The aim is to find, among 11 crystals of space group P6_3mc, one with a band gap of 1.0 eV to within 0.1 eV. Each candidate was calculated in turn with WC in FLEUR. Relaxation of the structures had been done with PBE ahead of these runs. Each candidate's mean atomic mass, already known, is given below.

| candidate | mean atomic mass (u) |
|---|---|
| HgZnTe2 | 130 |
| WSiC2 | 59 |
| MgS | 28 |
| MgSe | 52 |
| ZnSe | 72 |
| MgHgPtSi | 112 |
| MgHgTe2 | 120 |
| HfSiC2 | 58 |
| SnC | 65 |
| TaC | 96 |
| ZnS | 49 |

Earlier results for crystals of space group P6_3mc suggest that the band gap is mostly smaller where the mean atomic mass is higher, and the search uses this as a guide.

The first candidate is MgSe, with a band gap of 2.4 eV.

The result is above the target, so we moved to TaC, whose mean atomic mass is higher at 96 u. It gives 0.0 eV.

Linearly, the target should lie at a mean atomic mass of about 78 u. The nearest remaining crystal is ZnSe (72 u), which gives 1.0 eV.

This crystal matches the target of 1.0 eV, and the search stops.